Which of these 10 oxygen vacancies in crystals that contain oxygen has a defect formation energy of 6.96 eV, within 0.20 eV? I calculate the defect formation energy one candidate at a time, with r2SCAN+D3(BJ) in the unnamed plane-wave code.

From previous calculations, the candidates have the following outward shifts of the neighbours:

```
candidate  crystal structure                                                                defect  mean outward shift of neighbours (Å)
LiTaO3                   R3c                                           O vacancy, cell of 39 atoms                                   0.0
LaGaSe2O              Pca2_1                                           O vacancy, cell of 39 atoms                                   0.2
NaLiNb2O6                 R3                             O vacancy (3-fold site), cell of 39 atoms                                   0.1
CdSn5O6                 Pmm2                             O vacancy (site 4 of 4), cell of 23 atoms                                  -0.1
SnO                   P4/nmm  O vacancy, +1.2% biaxial strain in the (001) plane, cell of 31 atoms                                   0.0
K3NbO8                 I-42m                             O vacancy (5-fold site), cell of 23 atoms                                  -0.6
Ca2PtO4                 Pbam                   O vacancy (next to 4 Ca and 1 Pt), cell of 27 atoms                                   0.0
Cu2O                   Pn-3m                                           O vacancy, cell of 23 atoms                                  -0.3
Mg2SiO4               spinel                                           O vacancy, cell of 55 atoms                                  -0.1
MgZnO2                  P3m1                   O vacancy (next to 1 Mg and 3 Zn), cell of 35 atoms                                  -0.1
```

Among oxygen vacancies in crystals that contain oxygen, a larger outward shift of the neighbours has mostly gone with a higher defect formation energy in earlier results. This guides my choice. First candidate: the O vacancy in K3NbO8. Result: -0.06 eV. Too low a result was obtained, and the next candidate, the O vacancy in LiTaO3, was picked for its larger outward shift of the neighbours of 0.0 Å. Its result is 7.03 eV. So this is the one, and I stop here.